For PbTiO3 (cubic perovskite), we look for the pressure at which the minimum direct gap comes to 1.83 eV, allowing a deviation of 0.01 eV. Each run uses MS2 in GPAW 26.7.0. Calculations are available only at the following settings: 0, 3, 6 and 12 GPa.

We begin at 0 GPa and obtain 1.85 eV. Our first choice was an extreme setting, and it produced a value that is too high. Only one side of the range is left to search. Running 6 GPa gives 1.81 eV. Next, a straight line through the two latest points suggests about 3.0 GPa. The nearest available choice, 3 GPa, yields 1.83 eV. Since this result is within the tolerance of the target, no further run is needed.

The table below lists every run described above, in the order in which it was made.

```
pressure (GPa)  minimum direct gap (eV)
0                                  1.85
6                                  1.81
3                                  1.83
```